We determine the strain along [100] under uniaxial stress for which the density of Fe6Pd5Pt (P4/mmm) comes to 10.70 g/cm³, within 0.01 g/cm³, by a sequence of calculations with PBE in VASP 6.6.1. At settings other than -2.4, -1.6, -0.8 and 0 %, no runs could be done.

The first run, at 0 %, gives 10.62 g/cm³. The current result is too low, and stretching a crystal usually lowers its density. This fixes the side on which the next setting is chosen. At -1.6 % the calculation gives 10.70 g/cm³. This result is close enough to the target of 10.70 g/cm³, so the search stops here, after two runs in total.